Here the question is which of 10 crystals that contain nitrogen reaches a band gap of 0.93 eV, within 0.04 eV. We answer it by calculating one candidate after another with WC in FLEUR. All calculations start from structures that PBEsol had already relaxed. The known mean atomic mass of the candidates is collected in the following table.

| candidate | mean atomic mass (u) |
|---|---|
| LiTa2InN4 (I-4m2) | 67.5 |
| Sc6InN7 (R-3m) | 34.5 |
| YGa2N3 (Immm) | 45.1 |
| TiNbN2 (C2/m) | 42.2 |
| GaAlN2 (P3m1) | 31.2 |
| YSc3AlN5 (Cm) | 32.1 |
| Zr3CN2 (I4/mmm) | 52.3 |
| TaNbN (P4/nmm) | 96.0 |
| Sc2AlN3 (P-3m1) | 26.5 |
| NbN (I4_1md) | 53.5 |

The search draws on a trend among crystals that contain nitrogen: in earlier results, those with a higher mean atomic mass mostly show a smaller band gap. The search starts with Zr3CN2, whose band gap comes out at 0.00 eV. Too low, so we pick a crystal with a lower mean atomic mass. The choice is GaAlN2, at 31.2 u, which gives 2.82 eV. A linear estimate calls for a mean atomic mass of about 45.3 u. The nearest candidate still untried is YGa2N3, at 45.1 u, and its result is 0.93 eV. With this result, the search has found the crystal it looks for.